Which pressure gives ZrCo2Si2 (I4/mmm) an entropy at 298 K of 21.96 J/(K·mol of atoms), within 0.20 J/(K·mol of atoms)? Each run is a PET-OMAD-S calculation in UPET. Calculations can be done at 0, 5, 10, 15 and 20 GPa only.

First run at 0 GPa: 22.73 J/(K·mol of atoms). The first run used a setting at one end of the available range, and its value came out too high. Only settings on one side remain, so the next run uses 5 GPa. It gives 21.82 J/(K·mol of atoms). This meets the target: 5 GPa, with 21.82 J/(K·mol of atoms).